Target: a density of 5.22 g/cm³ ± 0.01 g/cm³ for Li2TaNbO6 (I4mm). Setting varied: biaxial strain in the (001) plane. Method: PBEsol, run in ABINIT. The accessible settings are limited to -0.75, 0, +0.75 and +1.5 %.

The first run, at +1.5 %, gives 5.09 g/cm³. The result so far is too low. As stretching a crystal usually lowers its density, the search moves to +0.75 %, which yields 5.14 g/cm³.

The last two runs give a linear estimate of about −0.45 %. At −0.75 %, the nearest available setting, the result is 5.22 g/cm³. This matches the target of 5.22 g/cm³ within the tolerance, so the search ends after three runs.

All runs described above, in the order they were made:

```
strain (%)  density (g/cm³)
1.5                    5.09
0.75                   5.14
−0.75                  5.22
```